# Dependence of the mean nearest-neighbour distance of BN (wurtzite) on share of N replaced by P

The share of N replaced by P at which the mean nearest-neighbour distance of BN (wurtzite) reaches 1.623 Å, within 0.020 Å, is determined from LDA calculations performed with SIESTA 5.4.2. The search was confined to the discrete settings 0, 25, 50, 75 and 100 %.

The first run, at 0 %, gives 1.554 Å.

The value from the first run at an extreme setting was found to be too low, which left settings on one side only. 50 % was taken next and gave 1.686 Å.

Linear estimation based on the last two runs gives a setting of about 26 %. The run at 25 %, the closest available, results in 1.619 Å.

The target of 1.623 Å is thus met within the tolerance, and no further runs were required.

The following table gives all runs described above, in the sequence in which they were carried out.

| share replaced (%) | mean nearest-neighbour distance (Å) |
|---|---|
| 0 | 1.554 |
| 50 | 1.686 |
| 25 | 1.619 |